**Search for a target elastic constant C12 among crystals of space group P-62m**

The aim is to find, among 9 crystals of space group P-62m, one with an elastic constant C12 of 146.55 GPa to within 3.00 GPa. Candidates are calculated one after another using PET-OMat-S in UPET. Each candidate's mean nearest-neighbour distance, from earlier calculations, appears in the table below.

| candidate | mean nearest-neighbour distance (Å) |
|---|---|
| VRuSi | 2.46 |
| Ti3W3SiGe2 | 2.58 |
| CrFeCo2P2 | 2.23 |
| Hf6Sn2B | 2.76 |
| RuWSi | 2.45 |
| ThCoPb | 2.90 |
| Nb3Co3SiGe2 | 2.47 |
| Zr6Sn2B | 2.79 |
| Ti6Sn2B | 2.56 |

Guided by earlier results for crystals of space group P-62m, in which a larger mean nearest-neighbour distance mostly came with a lower elastic constant C12, the search picks its candidates accordingly.

1. Calculation begins with RuWSi, which gives 174.89 GPa.
2. Too high a result leads to Ti3W3SiGe2, a candidate with a larger mean nearest-neighbour distance (2.58 Å). The calculation gives 146.85 GPa.

The search concludes with Ti3W3SiGe2, whose value of 146.85 GPa meets the target.